At which pressure does the volume per atom of Al2GaSbAs2 (I-4m2) come to 23.93 Å³, within 0.10 Å³? I tried to answer this with PBE calculations in Quantum ESPRESSO 7.5. I could only run the calculations at 0, 2, 4 and 6 GPa, so the answer has to come from those settings.

I started at 0 GPa and got 25.72 Å³. So far the value was too high. It is well established that pressure lowers the volume per atom, so the next setting to try was 4 GPa, and it gave 24.21 Å³.

Still not there, although the trend is right. A step further, to 6 GPa, gives 23.61 Å³. Here the search comes up empty. The results for 4 GPa and 6 GPa, two neighbouring settings, lie on either side of the target of 23.93 Å³, but both fall outside the tolerance. 4 GPa is the closer, giving 24.21 Å³, and a straight line between the two reaches the target near 4.9 GPa.